Which of 13 crystals that contain tin has a maximum zone-centre phonon frequency without LO shift of 298.42 cm⁻¹, within 20.00 cm⁻¹? The maximum zone-centre phonon frequency without LO shift is calculated with AM05 in SIESTA, one candidate at a time. The table lists the bulk modulus of each candidate from earlier calculations.

| candidate | bulk modulus (GPa) |
|---|---|
| LiAlSn (half-Heusler) | 46.50 |
| TiSnO3 (P4mm) | 70.19 |
| SnClF (P4/nmm) | 54.06 |
| BaSnO3 (cubic perovskite) | 131.42 |
| Sn5Te4S (I4/mmm) | 49.45 |
| Mg2Sn (antifluorite) | 44.26 |
| Ag5Sn (R32) | 111.01 |
| Mg2SiSnO6 (Cm) | 82.15 |
| MgSn2Bi2 (R-3m) | 43.15 |
| NaSn3 (Cu3Au type) | 39.31 |
| MgSn2As2 (R-3m) | 52.22 |
| GeSn2S3 (P-3m1) | 61.71 |
| MgSnN2 (R3m) | 113.25 |

The choice is guided by earlier results for crystals that contain tin: where the bulk modulus is higher, the maximum zone-centre phonon frequency without LO shift is mostly higher as well. The search starts with BaSnO3: 610.98 cm⁻¹. This is more than the target, which points toward a lower bulk modulus. Mg2SiSnO6, with 82.15 GPa, gives 931.07 cm⁻¹. Mg2SiSnO6 does not follow the rule of thumb: its result is further from the target. Other factors besides the bulk modulus play a part, and the search continues. To bring the result down, I turned to NaSn3, which has a lower bulk modulus of 39.31 GPa. Its result is 172.50 cm⁻¹. Linear estimate from the last two results: a bulk modulus of about 46.42 GPa. Next is LiAlSn, nearest at 46.50 GPa, giving 305.81 cm⁻¹. The search therefore ends here with the crystal sought.